Among 10 crystals of three elements, one with a density of 6.699 g/cm³ (tolerance 0.100 g/cm³) is sought. Each candidate is calculated separately, rVV10 in Quantum ESPRESSO 7.5. Known mean atomic mass of each candidate:

```
candidate,structure,mean atomic mass (u)
AlInP2,P-4m2,51
Sc2Ge2Se5,P-3m1,70
AlBSb2,P-6m2,70
InCuO2,P6_3/mmc,53
W2Te3Se,P3m1,138
LiZnN,half-Heusler,29
Al2AsP,P3m1,40
Al4Ni3Cu,R-3m,43
GeBi2Se4,R3m,115
MgCdO2,P4/mmm,42
```

Earlier results for crystals of three elements show that those with a higher mean atomic mass mostly have a higher density. This guides the choice of the next candidate.

1. Run 1, AlInP2: 3.563 g/cm³.
2. The result is too low. Moving to a higher mean atomic mass, W2Te3Se at 138 u gives 9.093 g/cm³.
3. The result is too high. Moving to a lower mean atomic mass, AlBSb2 at 70 u gives 3.911 g/cm³.
4. Linear estimate: target near mean atomic mass 107 u. GeBi2Se4, at 115 u, is closest among those left and gives 6.635 g/cm³.

That is within the tolerance around the target of 6.699 g/cm³, so this crystal is the answer. The search took four runs.